Calculations with AM05 in VASP 6.6.1 were used to find at which strain along [11-20] under uniaxial stress the uniaxial stress of SiC (P3m1) came to -6.882 GPa, within 1.000 GPa. Only the settings -3, -1.5, +1.5 and +3 % were open to calculation.

A first calculation at -3 % yielded -15.044 GPa. The result up to this point was too low. Because more stretching needs more tensile stress, the setting was changed to +1.5 %. This gave 6.718 GPa. A straight line through the last two runs reached the target at about -1.3 %. The nearest available setting, -1.5 %, gave -7.243 GPa. This met the tolerance, and the search stopped after three runs.